Our target is a volume per atom of 20.158 Å³ for ZrAs (P6_3/mmc), with a tolerance of 0.040 Å³. The setting we vary is the biaxial strain in the (0001) plane, and each run uses PBEsol in VASP 6.6.1. The workflow can run calculations only at 0, +1.2, +2.4 and +3.6 %.

The first run, at 0 %, gives 19.916 Å³.

The next run uses +2.4 %. It was chosen because the value so far is too low and because stretching a crystal usually gives it more volume. The result is 20.430 Å³.

From a straight line through the last two points, the target should lie near +1.1 %. The nearest setting we can use is +1.2 %, and it gives 20.171 Å³.

Since this is close enough to 20.158 Å³, within the tolerance, no further runs are needed. The search took three runs in total.